## Screening crystals with the rutile structure for a target band gap

Among 10 crystals with the rutile structure, the aim is a band gap of 1.08 eV within 0.10 eV. Candidates are calculated one after another with rev-vdW-DF2 in CP2K. For each candidate, the table gives the known mean atomic mass.

\begin{tabular}{lr}
\hline
candidate & mean atomic mass (u) \\
\hline
MgH2 & 8.77 \\
WO2 & 71.95 \\
IrS2 & 85.45 \\
Zr2N & 65.48 \\
IrO2 & 74.74 \\
TiO2 & 26.62 \\
GeO2 & 34.88 \\
SnO2 & 50.24 \\
IrSe2 & 116.72 \\
SiO2 & 20.03 \\
\hline
\end{tabular}

Since earlier results for crystals with the rutile structure show a smaller band gap mostly where the mean atomic mass is higher, the candidates are chosen with this in mind. The first candidate is IrO2, with a band gap of 0.00 eV. With the value below the target, SnO2 is tried next for its lower mean atomic mass of 50.24 u. The result is 0.38 eV. This is too low, so a crystal with a lower mean atomic mass comes next: GeO2, whose mean atomic mass is 34.88 u. It gives 1.04 eV. Since the result falls within the tolerance of the target, this crystal is the answer and the search ends.